### A wanted mean nearest-neighbour distance for CdSe (wurtzite) by adjusting the pressure

Sought: the pressure that brings the mean nearest-neighbour distance of CdSe (wurtzite) to 2.5958 Å, within 0.0010 Å. Each run uses Stillinger-Weber in LAMMPS. Runs are restricted to 0, 0.5, 1 and 1.5 GPa, and the search is confined to these settings.

First, 0 GPa: the run gives 2.6197 Å.

It is known that pressure usually brings the atoms closer together. Because the current value is too high, the next run used 0.5 GPa and obtained 2.6117 Å.

A linear estimate puts the target at roughly 1.49 GPa, so the next run is at 1.5 GPa, the closest setting. It gives 2.5963 Å.

Since the result is within the tolerance, the search ends.